Which of the crystals that contain hafnium has the wanted band gap?

We have 9 crystals that contain hafnium and want one with a band gap of 2.77 eV, within 0.10 eV. The band gap is calculated for one candidate at a time, with PBE using GPAW.

We start from the mean atomic mass, which is known for all candidates. It is listed here:

| candidate | structure | mean atomic mass (u) |
|---|---|---|
| HfSiGe3SnN8 | Pm | 47 |
| HfMn4Al8 | I4/mmm | 47 |
| ZrHfNb3CN4 | Imm2 | 62 |
| ZrHfTi2O8 | P2 | 41 |
| ZrHfPb2O6 | Fm-3m | 78 |
| ZrHfSiO6 | P3m1 | 44 |
| Hf2Ge | I4/mcm | 143 |
| BaHfAu8Sb4 | C2/m | 170 |
| ZrHf2SnO8 | Cmmm | 58 |

The choice is guided by earlier results for crystals that contain hafnium. In these, a higher mean atomic mass mostly comes with a smaller band gap. The first candidate is ZrHfPb2O6, with a band gap of 2.36 eV. As the value falls short of the target, a crystal with a lower mean atomic mass is chosen next. This is ZrHfNb3CN4, at 62 u, and the result is 0.00 eV. Here the result for ZrHfNb3CN4 went the wrong way, against what the rule of thumb suggests. The mean atomic mass is therefore not all that counts. We continue with the search. As the value falls short of the target, a crystal with a lower mean atomic mass is chosen next. This is ZrHfTi2O8, at 41 u, and the result is 2.80 eV. With this result the search ends: this crystal is the one that was looked for.